The question is which biaxial strain in the (010) plane brings the volume per atom of CuSn4 (Ccce) to 24.587 Å³, within 0.070 Å³. Calculations with PBE in SIESTA answer it. Runs are possible only at -3, -1.5, 0, +1.5 and +3 %.

Run one is at 0 %. It gives 24.978 Å³. The value so far is too high. It is known that stretching a crystal usually gives it more volume. This points to −3 %. The run there gave 24.142 Å³.

A straight line through the last two results points to roughly −1.4 %. The next run uses −1.5 %, the nearest setting. It yields 24.553 Å³. This matches the target within the tolerance. The search ends here.